# Searching crystals that contain niobium for a target maximum zone-centre phonon frequency without LO shift

Among 13 crystals that contain niobium, one with a maximum zone-centre phonon frequency without LO shift of 595.12 cm⁻¹ to within 20.00 cm⁻¹ is sought. Each candidate in turn is calculated with PET-OMat-S in UPET. Earlier calculations give the volume per atom of each candidate, as listed below.

```
candidate,structure,volume per atom (Å³)
Hf2NbMoN4,P3m1,11.38
TiNbV2O8,Cmmm,11.07
Hf3NbSi8,C222,15.82
ZrNb3Si4,Pmm2,16.65
Ta2NbCo8Mo,P3m1,12.49
Hf5NbN6,P2/m,11.57
Nb4CN2,I-4m2,12.43
Zr2NbCN2,P-3m1,12.03
NbVIr2O8,Cmm2,11.25
ScNb2VO8,C222,13.27
NbW4,Fmmm,16.53
HfNb5CN5,P4mm,11.30
ZrTa2NbSi4,Pmmm,16.44
```

For crystals that contain niobium, previous results indicate that the maximum zone-centre phonon frequency without LO shift is mostly lower where the volume per atom is larger. The search uses this to select candidates. The calculation for the first candidate, HfNb5CN5, yields 674.44 cm⁻¹. Since the value is too high, Nb4CN2 is chosen next for its larger volume per atom of 12.43 Å³. It yields 604.55 cm⁻¹. It is thus the crystal that was looked for.